Finding a crystal with a chosen shear modulus among crystals that contain hydrogen

In this example we had 15 crystals that contain hydrogen and wanted to find one with a shear modulus of 14.20 GPa, within 2.00 GPa. We calculated the shear modulus with MACE-MPA-0 in MACE, one candidate at a time. Earlier calculations had given us the volume per atom for each candidate. The table below lists them.

| candidate | structure | volume per atom (Å³) |
|---|---|---|
| Na2PtH6 | Fm-3m | 11.06 |
| YGaH2O4 | Pm | 10.03 |
| Ca2MgAs2H4O10 | P-1 | 10.98 |
| Ba4AlGa3Si4H4 | P3m1 | 20.89 |
| CdSiH2O4 | Pm | 8.62 |
| Cs2KScH6 | Fm-3m | 20.37 |
| SrCeH6 | R-3m | 10.37 |
| LaY7H8O8 | P4mm | 12.91 |
| TaCrH | Amm2 | 10.58 |
| BaCaLi2H6 | Fm-3m | 11.47 |
| KNaH2 | P4/mmm | 18.70 |
| K2PtH6 | Fm-3m | 14.99 |
| Th2AlH4 | I4/mcm | 13.52 |
| SrH2 | Pnma | 15.18 |
| InFeH2O4 | Pm | 9.57 |

Our choice was guided by earlier results for crystals that contain hydrogen. In those, a larger volume per atom had mostly come with a lower shear modulus.

1. The search started with Na2PtH6. The calculation gave 19.40 GPa.
2. Too high. We moved to a crystal with a larger volume per atom and chose BaCaLi2H6, at 11.47 Å³. Its result was 49.10 GPa.
3. With BaCaLi2H6 the value went the wrong way, even though the rule of thumb said otherwise. The volume per atom was clearly not the only factor. We kept searching. Since the value was too high, the next candidate needed a larger volume per atom. We took KNaH2 (18.70 Å³), which gave 14.22 GPa.

This was the crystal we had been looking for, so the search stopped here.